Suppose we need the volume per atom of CsRbNaYCl6 (F-43m) to be 29.29 Å³, within 0.06 Å³. We find the biaxial strain in the (001) plane that achieves this by calculating with r2SCAN in GPAW at one setting after another. The available settings are -2.4, -1.6, -0.8 and 0 %. Any answer therefore has to be one of these values.

We begin at 0 % and obtain 30.44 Å³. The result so far is too high. Since stretching a crystal usually gives it more volume, the next setting should lie on the side that corrects this, so we ran -0.8 %, which gave 30.06 Å³. Assuming the result changes linearly through the last two runs, the target lies at about -2.42 %. Using the nearest possible setting, -2.4 %, we obtain 29.32 Å³. That is close enough to the target of 29.29 Å³, and no further runs were needed. In total the search took three runs.